Which biaxial strain in the (100) plane gives TiTaNbCo9 (P4mm) the mean nearest-neighbour distance we want

I search for the biaxial strain in the (100) plane that gives TiTaNbCo9 (P4mm) a mean nearest-neighbour distance of 2.5413 Å, within 0.0006 Å. The runs use PBE in VASP. The available runs cover -1.6, -0.8, 0, +0.8 and +1.6 %, with nothing in between.

I start at +1.6 % and get 2.5437 Å. The value so far is too high. Since stretching a crystal usually moves its atoms apart, I move to 0 %, which gives 2.5411 Å. It falls within the tolerance, which ends the search after two runs.